Finding the pressure that gives H3C4S2NO (P-1) a chosen band gap

At which pressure does the band gap of H3C4S2NO (P-1) reach 0.67 eV, within 0.02 eV? This section answers the question with rVV10 calculations in the unnamed plane-wave code. The set of allowed settings is limited to 0, 2, 4 and 6 GPa.

The search begins with a run at 0 GPa, which gives 1.03 eV.

The first run was made at an extreme setting, and the result was above the target. This leaves settings on one side only. We therefore try 4 GPa next and obtain 0.68 eV. At 4 GPa, with 0.68 eV, the 0.67 eV target is met after two runs.